To find the biaxial strain in the (0001) plane for which the in-plane stress of ScAlO3 (R32) is 8.383 GPa (within 0.900 GPa), I ran a series of rigid-ion Morse calculations in LAMMPS 22 Jul 2025. Only -2, -1, +1 and +2 % can be used as settings.

The first run, at +1 %, gives 4.308 GPa.
The value so far is too low. Since more stretching needs more tensile stress, I moved to +2 %, which gave 8.375 GPa.
The value is within the tolerance, so the search was complete after two runs.